At which pressure does the density of HfB2 (P6/mmm) come to 11.80 g/cm³, within 0.02 g/cm³? This is determined with PBEsol in the unnamed code. Calculations are available only at 0, 2.5, 5, 7.5 and 10 GPa.

The first run, at 0 GPa, gives 11.38 g/cm³.

The value so far is too low. Since pressure raises the density, the next setting is 5 GPa, which gives 11.59 g/cm³.

From a straight line through the last two results, the target lies at about 10.0 GPa. We run at 10 GPa, the nearest setting available, and obtain 11.80 g/cm³.

This is within tolerance of the target, and the search ends.